At which share of Cd replaced by Zn does the band gap of CdSeO3 (Pnma) reach 3.417 eV, within 0.020 eV? This is determined by calculations with PBEsol in Quantum ESPRESSO. No settings other than 0, 25, 50, 75 and 100 % were considered in the calculations.

A first run is made at 100 %. It gives 3.537 eV. The extreme setting used first gave too high a value. Consequently, only the settings on one side were left to be tried, and the run with 50 % followed, yielding 3.315 eV. The target is estimated at about 73 % by a straight line through the two latest runs. The nearest setting that can be used is 75 %, and it gives 3.408 eV. The deviation from the target is within the tolerance. The search was therefore closed.